Elastic constant C11 across crystals of space group P3m1: search for a target value

Goal: among 11 crystals of space group P3m1, find one with an elastic constant C11 of 62 GPa within 10 GPa. Each candidate is calculated in turn with MACE-MPA-0 using MACE 0.3.16.

Listed below is the volume per atom for each candidate, taken from earlier calculations.

```
candidate  volume per atom (Å³)
Sc2AlInN4                 13.85
HfTiRuN3                  10.43
Si5Pb                     23.46
Zn2SnS3                   23.66
Ta3Nb3CN2                 13.56
TiAlN2                    11.27
MgBe3O4                    8.29
TaAlN2                    11.80
TaNb4CrN6                 10.65
LaYIn2O6                  14.00
ZnPbAsP                   26.29
```

Guiding the choice is a trend from earlier results for crystals of space group P3m1: those with a larger volume per atom mostly have a lower elastic constant C11.

A first calculation, for Sc2AlInN4, returns 222 GPa.

Since the result exceeds the target, Zn2SnS3 follows, with a larger volume per atom of 23.66 Å³, and yields 68 GPa.

This crystal is the one sought, matching 62 GPa. The search ends after two runs.